For 12 crystals of space group Fm-3m that contain hydrogen, the question is which one has a density of 9.3 g/cm³ within 0.2 g/cm³. Runs use PBEsol with VASP, one crystal at a time. For every candidate the mean atomic mass is available beforehand:

```
candidate  mean atomic mass (u)
ScTlH6                     31.9
ScH3                       12.0
ScAlH6                      9.7
Sr2OsH6                    41.3
LaH3                       35.5
NaMoH6                     15.6
CaGeH6                     14.8
BaTeH6                     33.9
CaSiH6                      9.3
YbH3                       44.0
SiH8N2F6                   10.5
SrSiH6                     15.2
```

The candidates are crystals of space group Fm-3m that contain hydrogen. Earlier results for crystals of space group Fm-3m that contain hydrogen indicate that a higher mean atomic mass mostly comes with a higher density, and this guides which candidate is tried.

First candidate: SrSiH6, giving 1.7 g/cm³. The next candidate, YbH3, has a higher mean atomic mass of 44.0 u and gives 9.3 g/cm³. The value lies within the tolerance, so this crystal is the answer to the search.